### Finding the strain along [0001] under uniaxial stress at which Hg3Te2Se (P3m1) reaches a target density

The task is to find the strain along [0001] under uniaxial stress at which Hg3Te2Se (P3m1) has a density of 8.04 g/cm³, to within 0.01 g/cm³. Calculations with PBEsol, performed in VASP, provide the answer. Only the settings -3.6, -2.4, -1.2 and 0 % can be used in the calculations.

The run at 0 % serves as a starting point and gives 7.92 g/cm³. Because the current value is too low and stretching a crystal usually lowers its density, the setting is moved accordingly. The run at −1.2 % gives 7.96 g/cm³. From the last two runs, a linear estimate gives about −3.6 %. The next run is made at −3.6 %, the setting closest to it, with the result 8.04 g/cm³. This agrees with the target of 8.04 g/cm³ within the tolerance, which concludes the search after three runs.